At what biaxial strain in the (001) plane does the volume per atom of SiSn (Cm) reach 27.786 Å³, to within 0.030 Å³? We answer this with calculations using LDA in CP2K 2026.2. Calculations are possible at -1.5, -1, -0.5 and 0 %, but not at any setting in between.

A first run at 0 % yields 27.969 Å³.

The current value is too high, and stretching a crystal usually gives it more volume. This points towards -0.5 %, where the result is 27.790 Å³. This is within the tolerance, so the search stops here.